Which of the crystals that contain silicon has the wanted band gap

The question was which of 12 crystals that contain silicon had a band gap of 1.01 eV, within 0.20 eV. We calculated the band gap one candidate at a time, with GLLB-SC in GPAW 26.7.0. We did not relax the structures here. That had been done earlier with r2SCAN.

The mean atomic mass did not need calculating. It was known for all candidates, as follows.

<table>
<tr><th>candidate</th><th>structure</th><th>mean atomic mass (u)</th></tr>
<tr><td>MgZnSiO4</td><td>C2/m</td><td>25.97</td></tr>
<tr><td>MgCdSi2As2P2</td><td>P-4</td><td>50.58</td></tr>
<tr><td>Hf2SiGeO8</td><td>Cmm2</td><td>48.81</td></tr>
<tr><td>Si6GeSn</td><td>Cm</td><td>44.98</td></tr>
<tr><td>Si3Ge4Sn</td><td>Pmm2</td><td>61.69</td></tr>
<tr><td>Zr3Si3N8</td><td>C2</td><td>33.57</td></tr>
<tr><td>SiO2</td><td>P6_422</td><td>20.03</td></tr>
<tr><td>Si3Sn</td><td>Pmn2_1</td><td>50.74</td></tr>
<tr><td>Si3Ge3N8</td><td>P-6</td><td>29.59</td></tr>
<tr><td>SiSe2</td><td>P6_222</td><td>62.01</td></tr>
<tr><td>MgCdSi2P4</td><td>I-4</td><td>39.60</td></tr>
<tr><td>SiGe</td><td>Ama2</td><td>50.36</td></tr>
</table>

We relied on a trend seen in crystals that contain silicon. Where the mean atomic mass was higher, the band gap was mostly smaller. The next candidate was picked on that basis.

First came Si3Sn. Its band gap was 0.52 eV.

That was too low. So a crystal with a lower mean atomic mass came next: Hf2SiGeO8, with 48.81 u. It gave 5.35 eV.

That was too high. So a crystal with a higher mean atomic mass came next: MgCdSi2As2P2, with 50.58 u. It gave 2.43 eV.

The search ended without a match. The results so far and the search rule put the wanted mean atomic mass between 50.58 u and 50.74 u. No untried candidate lay in that range. The closest result was that of Si3Sn, at 0.52 eV.